Crystals of the Cu3Au type that contain copper screened for a target minimum optical phonon frequency

Which of 14 crystals of the Cu3Au type that contain copper has a minimum optical phonon frequency of 89.6 cm⁻¹, within 4.0 cm⁻¹? To answer this, the minimum optical phonon frequency is calculated with PBEsol in VASP for one candidate after another. From earlier calculations, the volume per atom is already known for each candidate. The values are as follows.

```
candidate  volume per atom (Å³)
ZnCu3                     11.84
Cu3Pt                     12.34
Cu3Sn                     13.85
CuMo3                     14.31
NbCu3                     13.41
Cu3Ag                     12.73
CuAu3                     15.68
NiCu3                     11.05
Ni3Cu                     10.59
Al3Cu                     14.78
TaCu3                     13.36
Li3Cu                     14.73
FeCu3                     11.50
Cu3Au                     12.83
```

Earlier results for crystals of the Cu3Au type that contain copper show that those with a larger volume per atom mostly have a lower minimum optical phonon frequency. This guides the choice of candidates.

1. The first candidate is FeCu3, and its minimum optical phonon frequency comes out at 160.2 cm⁻¹.
2. Since the value is too high, the next choice is CuMo3, with a larger volume per atom of 14.31 Å³. The result is 194.8 cm⁻¹.
3. Against expectation, CuMo3 lies further from the target. The volume per atom alone does not decide the outcome, so the search goes on. Since the value is too high, the next choice is Al3Cu, with a larger volume per atom of 14.78 Å³. The result is 114.4 cm⁻¹.
4. That is too high. A candidate with a larger volume per atom is needed, so CuAu3 (15.68 Å³) comes next and gives 87.2 cm⁻¹.

This crystal meets the requirement, and the search ends here.